The search covers 17 crystals that contain ruthenium, looking for a mean nearest-neighbour distance of 2.0545 Å within 0.0300 Å, and each candidate is calculated individually with PET-OMat-S in UPET 0.3.1. The mean atomic mass, known beforehand for all candidates, is given in the table below.

| candidate | structure | mean atomic mass (u) |
|---|---|---|
| NiRu | P-3m1 | 79.9 |
| AgRu3 | Cu3Au type | 102.8 |
| Cr3RuCN3 | P3m1 | 38.9 |
| Ti2Ta5Ru7 | P4/mmm | 122.0 |
| Sc2FeRuO6 | R3 | 34.3 |
| Ba2VRuO6 | P4/mmm | 52.3 |
| Rh2Ru | CdI2 type | 102.3 |
| TaVRu2 | P4/mmm | 108.5 |
| RhRu | C2/m | 102.0 |
| Ru3Si | Fm-3m | 82.8 |
| La2Fe3Ru3Si4 | P2/m | 71.7 |
| PrRu2Si2 | I4/mmm | 79.8 |
| HfTiRu3 | P4mm | 105.9 |
| Ru2SiGe | Pmn2_1 | 75.7 |
| TiNiRuSi2 | I-4m2 | 52.8 |
| EuYAl6Ru4 | P6/mmm | 67.3 |
| RuBiO3 | cubic perovskite | 71.6 |

Earlier results for crystals that contain ruthenium show that those with a higher mean atomic mass mostly have a larger mean nearest-neighbour distance, which helps guide the choice of the next candidate.

Starting with EuYAl6Ru4, the calculation gives 2.6615 Å. That is too high, so the next candidate should have a mean atomic mass that is lower: Sc2FeRuO6, with 34.3 u. It gives 2.0385 Å. This is the crystal we were looking for, so the search stops here.